Finding a given Drude plasma energy among crystals of space group R-3m

Which of 9 crystals of space group R-3m has a Drude plasma energy of 2.4 eV, within 0.1 eV? I calculated the Drude plasma energy for one candidate at a time, using PBE in VASP.

For each candidate, the Fermi velocity is known from previous calculations:

| candidate | mean Fermi velocity (×10⁵ m/s) |
|---|---|
| TiAl2Rh | 2.909 |
| Al3Cu | 10.197 |
| TiTaB2 | 6.531 |
| HfVGe2 | 2.564 |
| HfTiC2 | 5.789 |
| TiNbC2 | 6.074 |
| NbAlC2 | 6.733 |
| CoPtTe2 | 3.043 |
| HfTiGe2 | 3.938 |

Earlier results for crystals of space group R-3m point to a rule that holds for most of them: a higher Fermi velocity goes with a higher Drude plasma energy. The candidates were picked on that basis.

The search begins with NbAlC2, whose Drude plasma energy is 4.8 eV. The result is above the target, so I took HfTiGe2, with a lower Fermi velocity of 3.938 ×10⁵ m/s. It gives 2.4 eV. That meets the target of 2.4 eV, and the search stops after two runs.